Target: a minimum direct gap of 1.33 eV, within 0.20 eV, among 13 crystals that contain germanium. Each candidate is calculated in turn with r2SCAN in the unnamed plane-wave code. The candidates and their volume per atom, taken from earlier calculations:

| candidate | volume per atom (Å³) |
|---|---|
| Si4Ge (C2/m) | 20.610 |
| SiGeO4 (F-43m) | 18.699 |
| Zr3GeO8 (C222) | 13.321 |
| GeSnTe2 (C2/m) | 29.687 |
| GeSe (R3m) | 23.744 |
| ThGeO4 (I4_1/a) | 12.770 |
| Ge2Se3S (C2) | 27.241 |
| TiGe3O8 (Immm) | 9.605 |
| ZrSiGe2O6 (Pmm2) | 12.351 |
| NaGeI3 (cubic perovskite) | 39.938 |
| Si7Ge3 (R3m) | 20.840 |
| SiGeO4 (I-4) | 15.258 |
| In2Ge3O6 (I4/mmm) | 14.394 |

Among crystals that contain germanium, a larger volume per atom has mostly gone with a smaller minimum direct gap in earlier results. The choice is guided by this.

ZrSiGe2O6 is calculated first. Its minimum direct gap comes out as 2.69 eV. The result is too high, so a crystal with a larger volume per atom is taken next: SiGeO4 (F-43m), with 18.699 Å³. It gives 5.13 eV. Against the rule of thumb, SiGeO4 (F-43m) moved the result away from the target. Clearly the volume per atom is not the only factor, and the search goes on. To bring the result down, NaGeI3 is calculated next, with a larger volume per atom of 39.938 Å³. It gives 0.38 eV. To bring the result up, GeSnTe2 is calculated next, with a smaller volume per atom of 29.687 Å³. It gives 0.27 eV. Contrary to the rule of thumb, the value for GeSnTe2 lies further from the target. Evidently more than the volume per atom matters. The search proceeds. To bring the result up, GeSe is calculated next, with a smaller volume per atom of 23.744 Å³. It gives 0.66 eV. Since the last value falls short of the target, a candidate with a smaller volume per atom is chosen. Si7Ge3 (20.840 Å³) gives 1.46 eV. This crystal is the one sought, and the search ends.